Among 9 crystals that contain ruthenium, I looked for one with a degree of spin polarisation near the Fermi level of 101.57 % within 4.00 %, calculating the degree of spin polarisation near the Fermi level with r2SCAN+rVV10 in VASP 6.6.1 for one candidate at a time. All calculations start from structures that I relaxed previously with r2SCAN.

The candidates and their known mean atomic masses are shown in the table below.

| candidate | mean atomic mass (u) |
|---|---|
| ZrRuPb2O6 (P4/mmm) | 70 |
| Ru3Pb2Se2 (R-3m) | 125 |
| Sr2RuSnO6 (P4/mmm) | 49 |
| Co3NiRu (R3m) | 67 |
| CoRu7 (P-6m2) | 96 |
| Al4CoPtRu2 (Cmmm) | 71 |
| TaRuPb2O6 (P4/mmm) | 79 |
| Sr2NbRuO6 (I4/m) | 47 |
| Sr2HfRuO6 (I4/m) | 55 |

Earlier results for crystals that contain ruthenium show that those with a higher mean atomic mass mostly have a lower degree of spin polarisation near the Fermi level. I used this trend to guide the choice of candidates.

I began with Sr2RuSnO6 and found a degree of spin polarisation near the Fermi level of 91.74 %. That is too low. Moving to a lower mean atomic mass, I calculated Sr2NbRuO6, whose mean atomic mass is 47 u, and found 99.83 %. This crystal is therefore the one I was looking for.